At which strain along [001] under uniaxial stress does the volume per atom of Si4Ge3C (Pm) come to 18.436 Å³, within 0.020 Å³? PET-MAD-S 1.6 calculations in UPET 0.3.1 were used to find out. No runs could be made outside the settings 0, +1.2, +2.4 and +3.6 %.

The search started at +1.2 %, which gave 18.576 Å³. The last result was too high. The next setting, 0 %, was chosen on the side indicated by the fact that stretching a crystal usually gives it more volume. It gave 18.432 Å³. This was within the tolerance, and the search ended after two runs. By interpolating between the runs, 18.436 Å³ itself corresponded to roughly +0.03 %.